### Strain along [110] under uniaxial stress as a handle on the minimum optical phonon frequency of ZrSiO4 (I4_1/amd)

Here's a search for the strain along [110] under uniaxial stress at which ZrSiO4 (I4_1/amd) has a minimum optical phonon frequency of 130.7 cm⁻¹ (tolerance 0.8 cm⁻¹). All runs are PBE, done in the unnamed code. Keep in mind that runs are only possible at -4.5, -3, -1.5 and 0 %, so the answer has to be one of those settings.

The first run, at 0 %, gives 139.3 cm⁻¹. That first value was too high, and because it came from the setting at the edge of the range, there's just one direction left to try. -1.5 % came next and gave 135.6 cm⁻¹.

A straight line through the last two runs hits the target at about -3.5 %. The nearest setting available is -3 %, which gives 132.2 cm⁻¹. Still not there, though the change went the right way. The next run, at -4.5 %, gives 128.2 cm⁻¹. No setting hits the target here. -4.5 % and -3 % are neighbours, and 130.7 cm⁻¹ lies between their results, but neither lands within the tolerance. The closest is -3 %, with 132.2 cm⁻¹. A straight line between the two results reaches 130.7 cm⁻¹ at about -3.6 %.

Here are all the runs described above, in the order I ran them:

<table>
<tr><th>strain (%)</th><th>min. optical phonon at Γ (cm⁻¹)</th></tr>
<tr><td>0</td><td>139.3</td></tr>
<tr><td>-1.5</td><td>135.6</td></tr>
<tr><td>-3</td><td>132.2</td></tr>
<tr><td>-4.5</td><td>128.2</td></tr>
</table>